**Which of the oxygen vacancies has the wanted defect formation energy**

Here is how I searched 14 oxygen vacancies for a defect formation energy of 4.1 eV, within 0.1 eV. The runs used rev-vdW-DF2 in VASP, one candidate at a time. The table lists the maximum shift of a host atom of every candidate. These values come from earlier calculations.

| candidate | crystal structure | defect | max. shift of a host atom (Å) |
|---|---|---|---|
| Mg2CdSnO4 | Pm | O vacancy (next to 2 Cd, 1 Mg and 1 Sn), cell of 31 atoms | 0.419 |
| NiSnCl2O2 | Pmm2 | O vacancy (site 2 of 2), cell of 23 atoms | 0.185 |
| WMoO4 | P-6m2 | O vacancy (next to 3 Mo), +2% biaxial strain in the (0001) plane, cell of 23 atoms | 0.055 |
| NiH2O2 | P-3m1 | O vacancy, cell of 44 atoms | 1.054 |
| MnH2O2 | C2/m | O vacancy, cell of 29 atoms | 1.085 |
| CdH2O2 | P-3m1 | O vacancy, cell of 29 atoms | 1.180 |
| BiC2O3 | C2/m | O vacancy (5-fold site), cell of 35 atoms | 0.225 |
| SnO | P4/nmm | O vacancy, cell of 31 atoms | 0.046 |
| MgPb3O4 | P4mm | O vacancy (2-fold site), cell of 31 atoms | 0.083 |
| MgSn3O4 | I4mm | O vacancy, cell of 31 atoms | 0.168 |
| PbO | P4/nmm | O vacancy, −1.5% biaxial strain in the (001) plane, cell of 31 atoms | 0.074 |
| SiGeO4 | P-4m2 | O vacancy (next to 2 Ge), cell of 23 atoms | 0.171 |
| NiPO3 | C2/m | O vacancy (site 2 of 2), cell of 29 atoms | 1.334 |
| AlHO2 | Cmc2_1 | O vacancy (4-fold site), cell of 31 atoms | 0.051 |

The choice follows a trend seen for oxygen vacancies: where the maximum shift of a host atom is larger, the defect formation energy is mostly lower. I started with the O vacancy in PbO, which gave 3.6 eV. The value was too low, so the next candidate needed a smaller maximum shift of a host atom. The O vacancy in SnO has 0.046 Å. Its result was 4.1 eV. This one fits, so I stopped here.